**The volume per atom of ZnBeS2 (R3m) as a function of biaxial strain in the (0001) plane**

This section follows a search for the biaxial strain in the (0001) plane at which the volume per atom of ZnBeS2 (R3m) equals 16.509 Å³ within 0.040 Å³, using PBEsol in VASP 6.6.1. We cannot choose the setting freely, because runs are possible only at -1.6, -0.8, 0, +0.8 and +1.6 %.

A first calculation at +0.8 % yields 16.882 Å³. Our current result is too high. We know from physics that stretching a crystal usually gives it more volume. This points to −0.8 % as the next setting, and the calculation gives 16.489 Å³. The result therefore meets the target of 16.509 Å³ within the tolerance, and we end the search.